### Matching a target bulk modulus within crystals of three elements

Using HSE06 in the unnamed code, the bulk modulus was computed candidate by candidate to find, among 12 crystals of three elements, one at 388.3 GPa within 10.0 GPa. Earlier calculations had provided the volume per atom for every candidate, as summarised in the following table.

```
candidate  structure  volume per atom (Å³)
Ta2VN3           R32                  9.97
Y3Zn2Ag       P4/mmm                 23.43
ZrHfAl4        F-43m                 17.38
Ta6RhIr         Pm-3                 16.91
InNi2Au       P4/mmm                 14.38
V3MoN4         P-6m2                  8.68
CuAg2Sn3        R-3c                 21.92
WMo3N4         P-6m2                  9.92
Y3Zn2Au       P4/mmm                 23.06
HfIn3N4        Pm-3m                 12.66
MgCdSe2        P-4m2                 27.64
Y3ScO          Pm-3m                 23.30
```

Among crystals of three elements, a larger volume per atom had mostly gone with a lower bulk modulus in earlier results, and this was used to select the next candidate.

The search started with InNi2Au and obtained 156.9 GPa. As the result was too low, V3MoN4 followed, with a smaller volume per atom of 8.68 Å³. It gave 386.3 GPa. The result met the target of 388.3 GPa within the tolerance, and this crystal was taken as the one sought.